**Pressure as a control on the band gap of Mg2CdGe3O6 (Cm)**

The aim here is to find the pressure at which Mg2CdGe3O6 (Cm) attains a band gap of 0.883 eV, to within 0.050 eV. The band gap is computed with r2SCAN in VASP. All calculations start from crystal structures that were first relaxed with PBEsol. Calculations are available only at the following settings: 0, 3, 6 and 9 GPa.

The search opens with a run at 0 GPa, which gives 1.829 eV. A value that is too high at the very end of the range leaves only one direction open. The search accordingly moves to 6 GPa, where the result is 1.198 eV. From a linear estimate based on the last two runs, the target should lie near 9.0 GPa. A run at the nearest available setting, 9 GPa, gives 0.915 eV. That result is close enough to the target, so no further runs are needed. In total the search took three runs.